Target: minimum direct gap of LaAlO3 (R-3c) equal to 3.615 eV (tolerance 0.020 eV). Varied: strain along [1-100] under uniaxial stress. Method: LDA, VASP. The data set contains runs at 0, +0.8, +1.6 and +2.4 % and at no other settings.

Starting value: 3.506 eV at +2.4 %. After the first run, at a boundary setting, the value fell short of the target. The search continues on the one remaining side with +0.8 %, which yields 3.621 eV. The result matches 3.615 eV within the tolerance. The search ends after two runs. The interpolated setting for exactly 3.615 eV is about +0.883 %.